### V6CN5 (P2/m): the biaxial strain in the (001) plane that gives a wanted density

At which biaxial strain in the (001) plane does the density of V6CN5 (P2/m) reach 6.26 g/cm³, within 0.01 g/cm³? Calculations with GFN1-xTB in tblite answer this. The calculations are limited to -1, 0, +1 and +2 %.

At 0 %, the starting value is 6.40 g/cm³. +2 % is run next, because the value is too high and stretching a crystal usually lowers its density. It gives 6.26 g/cm³. The target, 6.26 g/cm³, is met within tolerance, and the search ends.